The task: among 10 films with (010) faces that contain sulfur, find a crystal with an ionisation energy of 6.4 eV, within 0.1 eV. VASP 6.6.1 with HSE06 calculates one candidate after another. The crystal structures come from an earlier relaxation with PBEsol. The table below lists the band gap of every candidate, taken from earlier calculations.

```
candidate,crystal structure,film,band gap (eV)
HfSnS3(010),Pnma,7.4 Å,2.228
V2SO4(010),–,"12 Å, S at the surface",2.054
Si2P2S(010),Cmc2_1,12.5 Å,1.940
Sb4Te3S3(010),Cm,8.2 Å,1.431
Ru2Te3S(010),–,"13 Å, S at the surface",0.664
ZrHfS4(010),P2_1/m,5.6 Å,1.529
Mg2SnS3(010),Immm,13.7 Å,1.546
CsSO2F(010),Pnma,12.6 Å,5.859
AlAgSeS(010),Cc,12.2 Å,2.746
Ge2TeS(010),Cm,8.0 Å,1.206
```

The choice follows a trend from earlier results for films with (010) faces that contain sulfur: those with a larger band gap mostly have a higher ionisation energy. The search starts with CsSO2F(010), whose ionisation energy comes out as 7.5 eV. This is too high, so the next candidate has a smaller band gap: HfSnS3(010), with 2.228 eV. It gives 6.3 eV. With this result, the search has found the crystal it needs.